We have 15 crystals of three elements, and we want to find one with a maximum zone-centre phonon frequency without LO shift of 173.86 cm⁻¹, within 20.00 cm⁻¹. The maximum zone-centre phonon frequency without LO shift is calculated with PBEsol in VASP, one candidate at a time. Here are the candidates together with their mean nearest-neighbour distances, taken from earlier calculations.

| candidate | structure | mean nearest-neighbour distance (Å) |
|---|---|---|
| LuCuS2 | P3m1 | 2.3624 |
| GeSnO3 | Amm2 | 1.9666 |
| MgZn3Se4 | P3m1 | 2.4543 |
| FeNiPd2 | P4/mmm | 2.6188 |
| NaCaP | P-62m | 2.8849 |
| KSbO3 | R-3 | 2.1250 |
| InAg2Au | P3m1 | 2.8777 |
| SbAsO4 | I4_1/a | 1.8314 |
| Ga3SbAs2 | P3m1 | 2.4793 |
| RuWSi | half-Heusler | 2.5003 |
| YZrHf2 | Pmm2 | 3.1413 |
| ZrHfO4 | I4_1/a | 2.0598 |
| MgInBi | P4/nmm | 3.0633 |
| MnFeTe2 | P-3m1 | 2.6173 |
| CsLaCl4 | R-3m | 2.9222 |

Among crystals of three elements, a larger mean nearest-neighbour distance mostly goes together with a lower maximum zone-centre phonon frequency without LO shift, as earlier results show. This gives us a useful hint for choosing the next candidate.

1. Our first choice is MnFeTe2, and the calculation gives 196.74 cm⁻¹.
2. To bring the value down, a crystal with a larger mean nearest-neighbour distance is needed. FeNiPd2, with a mean nearest-neighbour distance of 2.6188 Å, gives 238.03 cm⁻¹.
3. With FeNiPd2, the value went the wrong way, even though the rule of thumb suggested otherwise. This shows that the mean nearest-neighbour distance alone does not decide the result. The search goes on. Since the value exceeds the target, the next candidate should have a larger mean nearest-neighbour distance. The calculation for InAg2Au, whose mean nearest-neighbour distance is 2.8777 Å, gives 165.46 cm⁻¹.

This matches the target of 173.86 cm⁻¹, so this crystal is the one we were looking for. The search took three runs.